The question is which strain along [0001] under uniaxial stress gives ZnHgSe2 (P3m1) a density of 6.930 g/cm³, to within 0.007 g/cm³, and it is answered by Stillinger-Weber calculations in LAMMPS. Here the available settings are -2, -1, 0, +1 and +2 %, and results exist for no others.

Starting at -2 %, the result is 7.029 g/cm³. We know that stretching a crystal usually lowers its density. With the value so far too high, this tells us to continue with 0 %, and that run yields 6.963 g/cm³. Drawing a straight line through the last two results, we expect the target near +1.0 %. We therefore run at +1 %, the closest available setting, and obtain 6.930 g/cm³. The result agrees with 6.930 g/cm³ to within the tolerance, and no further runs are needed.